Determination of the biaxial strain in the (100) plane at which Mo2SeS3 (C2/m) attains a target minimum direct gap

The biaxial strain in the (100) plane at which the minimum direct gap of Mo2SeS3 (C2/m) reaches 1.650 eV, within 0.010 eV, was sought by calculations at the GFN1-xTB level with tblite. Prior to these calculations, the structures were relaxed with PBE+D3(BJ). No runs can be carried out except at -0.8, 0, +0.8 and +1.6 %.

At 0 %, a value of 1.734 eV was obtained in the first run. The first value lies above the target. To establish which way to proceed, a second run was carried out at +0.8 %. The result was 1.651 eV. This lies within the tolerance, and the search is ended.